Maximum zone-centre phonon frequency without LO shift among crystals of space group R3m that contain tellurium

Which of 8 crystals of space group R3m that contain tellurium has a maximum zone-centre phonon frequency without LO shift of 159 cm⁻¹, within a tolerance of 5 cm⁻¹? To answer this, the maximum zone-centre phonon frequency without LO shift is computed for each candidate in turn with rev-vdW-DF2 in CP2K.

Each candidate's mean atomic mass has been determined previously and is shown below.

```
candidate  mean atomic mass (u)
Sb2Te2S                  106.16
GeSnTeSe                  99.48
As2Te2S                   87.42
ScGeBiTe4                119.57
LiGaTe2                   82.97
Zn2TeS                    72.60
GeBiSbTe4                130.54
In2TeSe                  109.05
```

Earlier results for crystals of space group R3m that contain tellurium show that those with a higher mean atomic mass mostly have a lower maximum zone-centre phonon frequency without LO shift, and this tendency guides the choice of candidates. The first calculation concerns LiGaTe2 and yields a maximum zone-centre phonon frequency without LO shift of 391 cm⁻¹. This result is too high, so a crystal with a higher mean atomic mass is taken next: GeBiSbTe4, whose mean atomic mass is 130.54 u. It gives 161 cm⁻¹. The value lies within the tolerance of the target, and the crystal sought has been identified after two runs.